### Matching a target basal-plane Drude plasma energy within elemental crystals

The aim is to identify, among 9 elemental crystals, a crystal with a basal-plane Drude plasma energy of 9.25 eV within 0.10 eV, calculating the basal-plane Drude plasma energy of one candidate after another with PBE in GPAW. Earlier calculations have already provided the Fermi velocity of every candidate, summarised in the table that follows.

```
candidate      mean Fermi velocity (×10⁵ m/s)
Ag (P6_3/mmc)                           13.58
Sr (hcp)                                 2.69
Sn (I4_1/amd)                           12.45
In (R-3m)                               14.74
Ir (hcp)                                 5.20
Si (I4_1/amd)                           12.55
Tl (hcp)                                10.54
Al (I4_1/amd)                           13.70
Os (hcp)                                 7.75
```

Earlier results for elemental crystals point to a tendency for the basal-plane Drude plasma energy to be higher when the Fermi velocity is higher, and the search makes use of this. The search opens with Sr, for which the result is 2.28 eV. To bring the result up, a crystal with a higher Fermi velocity is needed, and Al, with a Fermi velocity of 13.70 ×10⁵ m/s, gives 12.01 eV. A linear estimate through the previous two points places the target at a Fermi velocity near 10.58 ×10⁵ m/s. Of the untried candidates, Tl with 10.54 ×10⁵ m/s lies closest and comes out at 6.69 eV. By a linear estimate from the last two results, the target corresponds to a Fermi velocity near 12.06 ×10⁵ m/s. The closest remaining candidate is Sn (12.45 ×10⁵ m/s), which yields 9.24 eV. This meets the target of 9.25 eV within the tolerance, so this crystal is the match, after four runs.